# On the strain along [110] under uniaxial stress required for a given maximum zone-centre phonon frequency without LO shift of BaZrO3 (cubic perovskite)

This section seeks the strain along [110] under uniaxial stress that brings the maximum zone-centre phonon frequency without LO shift of BaZrO3 (cubic perovskite) to 524 cm⁻¹ within 2 cm⁻¹, using a series of PBEsol calculations in VASP. The set of settings at which calculations were possible is limited to -2.4, -1.6, -0.8 and 0 %.

At 0 %, the initial run yields 500 cm⁻¹. A value that is too low at an extreme setting leaves only one direction open. Accordingly, −0.8 % was examined next, and it gave 512 cm⁻¹. The last two results, joined by a straight line, indicate a setting of about −1.60 %. The next run uses the closest available value, −1.6 %, and gives 523 cm⁻¹. The result is therefore within the tolerance, and the search concludes.